## Reaching a target band gap in AlGaO3 (Cm) by varying the biaxial strain in the (001) plane

Which biaxial strain in the (001) plane gives AlGaO3 (Cm) a band gap of 3.187 eV, within 0.020 eV? We find out by calculation with PBEsol in VASP. Runs are available only at -2, -1, 0, +1 and +2 %.

The search starts at -2 %, which gives 3.348 eV. The search starts at the edge of the range of settings. That first value is already too high. So every remaining candidate lies on one side. Next comes 0 %. The result is 3.184 eV. The target was 3.187 eV. This result lies within the tolerance, so we stop after two runs.